The goal is to find, among 12 crystals of space group Immm that contain oxygen, a crystal whose band gap is 0.7 eV to within 0.1 eV. The band gap was computed with LAK in VASP 6.6.1, candidate by candidate. From earlier calculations we already know the mean nearest-neighbour distance of every candidate:

| candidate | mean nearest-neighbour distance (Å) |
|---|---|
| Si2GeSnO8 | 1.826 |
| Ca2PdO3 | 2.110 |
| HfSiSn2O8 | 1.915 |
| HfSi2GeO8 | 1.829 |
| HfSi2SnO8 | 1.842 |
| Sr2PdO3 | 2.199 |
| HfTiSi2O8 | 1.837 |
| Li2PdO2 | 1.972 |
| HfSiGe2O8 | 1.853 |
| Hf3SiO8 | 1.916 |
| Si3SnO8 | 1.801 |
| ZrHfSi2O8 | 1.850 |

Earlier results for crystals of space group Immm that contain oxygen show that a larger mean nearest-neighbour distance mostly goes with a smaller band gap, so that's a useful guide for picking the next candidate. I started with HfTiSi2O8, which gives 1.9 eV. Too high. Moving to a larger mean nearest-neighbour distance, the next candidate is Li2PdO2 (1.972 Å), which gives 1.7 eV. That's above the target. Next is Ca2PdO3, whose mean nearest-neighbour distance is larger at 2.110 Å, and it gives 0.6 eV. It's within the tolerance, so this is the one. Total: three runs.